Selection of a crystal from crystals that contain silver by its formation energy

This search covers 11 crystals that contain silver. It looks for a formation energy of -2.3821 eV/atom, within 0.0400 eV/atom. Each run is a BEEF-vdW calculation in VASP for a single candidate.

The candidates and their known mean atomic masses are as follows.

<table>
<tr><th>candidate</th><th>mean atomic mass (u)</th></tr>
<tr><td>AgHgSCl (Pmma)</td><td>94</td></tr>
<tr><td>YAgO2 (P6_3/mmc)</td><td>57</td></tr>
<tr><td>Ga2CuAgTe2Se2 (C2)</td><td>91</td></tr>
<tr><td>MgCuAgSiSe4 (I-4)</td><td>67</td></tr>
<tr><td>AgPtMo6 (Pm-3)</td><td>110</td></tr>
<tr><td>InTlAg2S4 (I-4)</td><td>83</td></tr>
<tr><td>Mg2AlAgSe4 (I-42m)</td><td>62</td></tr>
<tr><td>Ga2CuAgTe2SeS (P1)</td><td>85</td></tr>
<tr><td>AgAuBi8 (C222)</td><td>198</td></tr>
<tr><td>ZrAlAgTe4 (I-4)</td><td>105</td></tr>
<tr><td>InAgS2 (I-42d)</td><td>72</td></tr>
</table>

Among crystals that contain silver, a higher mean atomic mass mostly goes with a higher formation energy. Earlier results show this. The search uses it as a guide. First, Ga2CuAgTe2SeS is tried. Its formation energy is -0.3719 eV/atom. The last result is too high. A crystal with a lower mean atomic mass is next. This is YAgO2, with a mean atomic mass of 57 u. It gives -2.3805 eV/atom. This crystal is the one sought. The search ends after two runs.